# Thickness of a film with (110) faces as a means of setting the ionisation energy of InP (zinc blende)

For InP (zinc blende), we seek the thickness of a film with (110) faces that brings the ionisation energy to 5.62 eV, allowing a deviation of 0.01 eV. The values come from GPAW calculations with HSE06@PBE. For the structures themselves, a prior relaxation with PBEsol was used. Calculations are available at 4.2, 8.3, 12.5 and 16.6 Å and at no other settings.

The search opens with a run at 16.6 Å, which gives 5.56 eV. The first run was placed at one end of the range of settings, and its result came out too low. Only settings on one side are left to try, so the search moves to 8.3 Å, which gives 5.62 eV. The target of 5.62 eV is thereby met within the tolerance, after two runs in all.